Mean nearest-neighbour distance of Si2GeN4 (Imma) as a function of biaxial strain in the (001) plane

For Si2GeN4 (Imma), which biaxial strain in the (001) plane gives a mean nearest-neighbour distance of 1.835 Å? Within 0.001 Å is close enough. Calculations with PBE in the unnamed plane-wave code will tell. Bear in mind that the runs are limited to -0.8, 0, +0.8 and +1.6 %.

Run one, at +0.8 %, returns 1.844 Å.

So far the value is too high. Since stretching a crystal usually moves its atoms apart, the search moves to -0.8 %. The result is 1.833 Å.

Somewhere between -0.8 % and +0.8 % the target is reached. The next run, at 0 %, gives 1.838 Å.

The search ends without a match. Results for the neighbouring settings -0.8 % and 0 % bracket 1.835 Å, but neither is close enough. We keep -0.8 %, which gives 1.833 Å. A straight line between them meets the target near -0.48 %.